### Screening crystals of four elements for volume per atom

Which of 16 crystals of four elements has a volume per atom of 17.8 Å³, within 0.8 Å³? The volume per atom is calculated with PET-OMat-S+D3(BJ) in UPET 0.3.1, one candidate at a time. Below, each candidate is listed with its known mean atomic mass.

| candidate | structure | mean atomic mass (u) |
|---|---|---|
| Ca2Ti2MnO8 | C2/m | 27.60 |
| Ag2BiSbS4 | C2/m | 84.34 |
| Mg3TeSeS | P3m1 | 51.92 |
| Sc5AlGaN7 | Cm | 29.97 |
| Cs2NaBiCl6 | Fm-3m | 71.05 |
| Sb2As2Te3S3 | Cm | 87.23 |
| Cs2SnPbBr6 | P4/mmm | 107.12 |
| GaIn5Se4S2 | Cm | 85.32 |
| AlB5Sb3N3 | C2 | 40.69 |
| YScGaN3 | P3m1 | 40.93 |
| NaLaMg4Sb4 | P2/m | 74.62 |
| Sc6AlInN8 | Pmmm | 32.72 |
| CdHgTeSe | Pmm2 | 129.89 |
| YScInN3 | Imm2 | 48.45 |
| BaNb2Bi2O11 | R-3m | 57.32 |
| TiCo2MoSi2 | Pmc2_1 | 52.98 |

For crystals of four elements, earlier results link the mean atomic mass to the volume per atom: where the mean atomic mass is higher, the volume per atom is mostly larger. The choice of candidates follows this.

The search starts with Mg3TeSeS, which gives 26.7 Å³.

Too high, so the search moves to a lower mean atomic mass. Sc5AlGaN7, with 29.97 u, gives 10.6 Å³.

Linear estimation places the target at a mean atomic mass near 39.79 u. Among the candidates left, AlB5Sb3N3 lies nearest, at 40.69 u, and its result is 18.3 Å³.

The crystal matches the target of 17.8 Å³. The search ends after three runs.